Search for a specified density among crystals that contain silicon

The task is to identify which of 17 crystals that contain silicon has a density of 3.657 g/cm³, within 0.300 g/cm³. The density is calculated for one candidate at a time with PBE in VASP. Known values of the mean atomic mass for the candidates are as follows.

<table>
<tr><th>candidate</th><th>mean atomic mass (u)</th></tr>
<tr><td>Si11Sn5 (Pm)</td><td>56</td></tr>
<tr><td>Si3Ge4Sn (Pm)</td><td>62</td></tr>
<tr><td>SiGeTeS3 (P1)</td><td>54</td></tr>
<tr><td>Ni2Ir2SiGe (P3m1)</td><td>100</td></tr>
<tr><td>Ni2IrSi6 (P-3m1)</td><td>53</td></tr>
<tr><td>Si2SeS3 (C2)</td><td>39</td></tr>
<tr><td>Si3Ge3C2 (R3m)</td><td>41</td></tr>
<tr><td>Si3Sn5 (P3m1)</td><td>85</td></tr>
<tr><td>ZrHfNbNiSi4 (P1)</td><td>67</td></tr>
<tr><td>CdCu2SiO4 (P-3m1)</td><td>41</td></tr>
<tr><td>Si5Ge2Sn (Cm)</td><td>51</td></tr>
<tr><td>Pd2Pt2Si3Ge (Pm)</td><td>95</td></tr>
<tr><td>Zr3Si3N8 (Pm)</td><td>34</td></tr>
<tr><td>Ta3Si4Ge2C5 (Cm)</td><td>61</td></tr>
<tr><td>SiGe2Sn (P-4m2)</td><td>73</td></tr>
<tr><td>HfCoNiSi2 (C2)</td><td>70</td></tr>
<tr><td>La2FeMoSi2 (P-4m2)</td><td>81</td></tr>
</table>

Earlier results for crystals that contain silicon show that those with a higher mean atomic mass mostly have a higher density. This guides the choice of the next candidate.

Starting with Si2SeS3, the calculation yields a density of 2.642 g/cm³. With the result too low, a candidate with a higher mean atomic mass is selected, namely Si5Ge2Sn at 51 u. It yields 3.648 g/cm³. This crystal meets the target of 3.657 g/cm³ within the tolerance and is the one sought.